A target band gap on the k-point mesh among crystals of four elements

This exercise looks for a band gap on the k-point mesh of 2.5 eV, within 0.1 eV, among 13 crystals of four elements. Candidates are run one after the other with PBE+U in VASP. Zero stands for any gap under 0.1 eV.

Previous calculations provide the formation energy of each candidate. The table lists them.

| candidate | structure | formation energy (eV/atom) |
|---|---|---|
| LiNi6Ag2F18 | P321 | -2.11 |
| RbNiRe2O8 | P-3 | -1.98 |
| CrCuP2O7 | C2 | -2.31 |
| ZnCrTl2F7 | Ima2 | -2.59 |
| Cs2RbMn2F7 | I4/mmm | -3.01 |
| Cs2Cr2Bi2O7 | C2/m | -1.77 |
| NaSrV2F11 | I4/m | -3.17 |
| Li4Co3TeO8 | R-3m | -1.78 |
| Na2Fe2C2O7 | P-31c | -1.67 |
| KNbMn3O9 | Pmn2_1 | -2.11 |
| GdTmFe2Ni8 | Pmm2 | -0.24 |
| Ba2Mn3Pd7O14 | C2/m | -1.47 |
| LiVCoF6 | P321 | -2.94 |

For crystals of four elements, earlier results link a higher formation energy to a smaller band gap on the k-point mesh in most cases. The choice of candidates follows this rule. We start with Ba2Mn3Pd7O14 and obtain a band gap on the k-point mesh of 0.0 eV. We need a higher value and therefore a lower formation energy. The next candidate, LiVCoF6 (-2.94 eV/atom), yields 2.4 eV. The result matches the target of 2.5 eV, so this is the crystal sought. The search ends after two runs.